We want the volume per atom of Li4Cu3Au3Ge2 (Cm) to equal 16.558 Å³, within 0.050 Å³. The setting we vary is the biaxial strain in the (010) plane. Each run is a PET-MAD-S 1.6 calculation in UPET. Only the following settings can be chosen for a run: 0, +1.2, +2.4 and +3.6 %.

We begin at 0 %. The first run gives 16.134 Å³.

The current value is too low. Here the physics helps, since stretching a crystal usually gives it more volume. The next setting is therefore +2.4 %. It gives 16.663 Å³.

Runs at 0 % and +2.4 % enclose the target. The next setting, +1.2 %, sits between them. It yields 16.390 Å³.

No setting hits the target this time. The neighbours +1.2 % and +2.4 % give results on either side of 16.558 Å³. Neither is within the tolerance. The nearer one is +2.4 %, at 16.663 Å³. If we join the two results with a straight line, it reaches the target at about +1.9 %.